Among 12 crystals that contain strontium, is there one whose transverse speed of sound comes to 3.126 km/s, within 0.050 km/s? The transverse speed of sound of each candidate is worked out in turn, using PBEsol in VASP 6.6.1. The table that follows sets out the volume per atom for each candidate, taken from earlier calculations.

```
candidate,structure,volume per atom (Å³)
SrAl2As2,P6_3/mmc,24.436
SrHf2SnO6,P4/mmm,13.733
Sr3HfTi2O9,P-3m1,12.438
Sr3Ga3SiGe2H3,R3,18.422
Sr2ScTaO6,P4/mmm,13.213
BaSr2Al3Si3H3,R3,19.073
SrCaSn2O6,P4/mmm,13.221
SrTaNO2,P4mm,13.294
SrCaMn2O6,Fm-3m,10.604
SrAl2P2,P6_3/mmc,22.391
SrTi2SnO6,Fm-3m,11.855
Sr4H4BrCl3,I4mm,19.393
```

Previous results for crystals that contain strontium suggest a useful rule: where the volume per atom is larger, the transverse speed of sound is mostly lower. The search makes use of this. First up is SrCaSn2O6: its transverse speed of sound comes out at 3.901 km/s. That is too high, so the next candidate should have a larger volume per atom: BaSr2Al3Si3H3, with 19.073 Å³. It gives 3.478 km/s. Joining the last two results with a straight line gives a volume per atom of about 23.943 Å³ for the target, and among the remaining crystals SrAl2As2 (24.436 Å³) lies nearest. Its result is 3.121 km/s. With that result, the search has found its crystal, after three runs.